From a set of 12 crystals that contain aluminium, a crystal with a maximum zone-centre phonon frequency without LO shift of 876.16 cm⁻¹, within 20.00 cm⁻¹, is to be found by successive PET-MAD-S 1.6+D3(BJ) calculations with UPET 0.3.1.

The volume per atom of each candidate, as known from earlier calculations, is listed in the following table.

| candidate | structure | volume per atom (Å³) |
|---|---|---|
| Al2InF9 | P4/mmm | 13.902 |
| Al2SeS | P6_3mc | 23.296 |
| Y3Al5N8 | Cmm2 | 10.689 |
| GaAlP2 | P3m1 | 20.142 |
| GaAlSb2 | R3m | 28.764 |
| AlGaIn2Sb4 | Cm | 31.434 |
| Al2PN | P3m1 | 14.717 |
| AlInP2 | P3m1 | 22.714 |
| AlGa2In3P6 | Cm | 22.647 |
| InAlN2 | P4/mmm | 10.519 |
| Al3Ga5S8 | P3m1 | 21.456 |
| Al2B4PN5 | Amm2 | 12.713 |

For crystals that contain aluminium, it is known from earlier results that the maximum zone-centre phonon frequency without LO shift is mostly lower where the volume per atom is larger. This relation is applied when candidates are chosen.

For Al2B4PN5, chosen as the starting candidate, the maximum zone-centre phonon frequency without LO shift is found to be 1689.08 cm⁻¹. The value exceeds the target, so a candidate with a larger volume per atom is chosen. For GaAlSb2 (28.764 Å³), 323.52 cm⁻¹ is obtained. From a straight line through the two most recent results, a volume per atom of about 22.268 Å³ is expected to meet the target. AlGa2In3P6 (22.647 Å³) comes closest among those left and gives 424.55 cm⁻¹. Since this result is too low, a crystal with a smaller volume per atom is selected next: Al2PN, with 14.717 Å³, which gives 771.94 cm⁻¹. The target is estimated at a volume per atom of about 12.338 Å³ by a straight line through the last two points, and Al2InF9, with 13.902 Å³, is the closest remaining choice. It gives 870.29 cm⁻¹. The target of 876.16 cm⁻¹ is thus met by this crystal, and no further candidates were examined.